The question: which of 16 crystals of space group Cm that contain sulfur has a minimum direct gap of 0.359 eV, within 0.040 eV? The minimum direct gap is calculated with PBE+D3(BJ) in VASP, for one candidate at a time.

From earlier calculations we have the volume per atom of all candidates. The table lists them.

\begin{tabular}{lr}
\hline
candidate & volume per atom (Å³) \\
\hline
ZrHfSe2S2 & 22.97 \\
Hf4Se5S3 & 23.35 \\
HfPtSe3S & 21.73 \\
Mo4SeS7 & 17.58 \\
Pt2SnSe3S3 & 20.64 \\
Mo4Se5S3 & 18.82 \\
Hf2SnSe3S3 & 23.50 \\
Mo3Te2Se3S & 21.07 \\
WMo3Se2S6 & 17.93 \\
AlGaIn4Se3S3 & 23.65 \\
Ga4Te2SeS & 26.42 \\
Ga2In4Se5S & 27.08 \\
Mo3TeSe4S & 20.11 \\
AlInS3 & 20.70 \\
In4Te2SeS & 31.54 \\
Ga7InSe4S4 & 23.62 \\
\hline
\end{tabular}

For crystals of space group Cm that contain sulfur, earlier results link volume per atom and minimum direct gap. Where the volume per atom is larger, the minimum direct gap is mostly smaller. That steers the search.

Our first choice is AlInS3. The calculation gives 1.929 eV.

A larger volume per atom should bring the value down. So we try In4Te2SeS, at 31.54 Å³. The result is 0.338 eV.

So this crystal is the one sought. We stop here.